This section finds, by PBEsol calculations in Quantum ESPRESSO 7.5, the share of C replaced by Si at which the mean nearest-neighbour distance of CN (Pnnm) comes within 0.0200 Å of 1.5958 Å. Calculations are available only at 0, 25, 50, 75 and 100 %.

Starting at 0 %, the value obtained is 1.4269 Å. The value from the first run, taken at the outermost setting, was too low. This left one side of the range open, and 25 % was tried next, with the result 1.4865 Å.

The straight line through the previous two results meets the target at roughly 71 %, so the next run is at 75 %, the closest setting available. It gives 1.6351 Å. Since the results at 25 % and 75 % bracket the target, 50 % is tried next and gives 1.5322 Å. Between the adjacent settings 50 % and 75 % the result passes the target 1.5958 Å, but neither value is within the tolerance. The nearest result belongs to 75 % and is 1.6351 Å. Interpolating linearly, the target would be reached at about 65 %.